We searched for the biaxial strain in the (100) plane that brought the mean nearest-neighbour distance of WMoN2 (Pmc2_1) to 2.1145 Å, within 0.0030 Å, using PBEsol calculations performed with the unnamed code. The grid of settings comprised -3, -1.5, 0, +1.5 and +3 % only.

The search began at 0 %, where the value was 2.1421 Å. The value obtained so far was too high. Since stretching a crystal usually moves its atoms apart, the next run used -1.5 %, which gave 2.1283 Å.

From the last two points, a linear estimate put the target at roughly -3.0 %. The closest setting, -3 %, was used next and gave 2.1156 Å. This agreed with the target of 2.1145 Å within the tolerance, and no more runs were needed after three runs.

The table below lists the complete set of runs, ordered as they were carried out.

| strain (%) | mean nearest-neighbour distance (Å) |
|---|---|
| 0 | 2.1421 |
| -1.5 | 2.1283 |
| -3 | 2.1156 |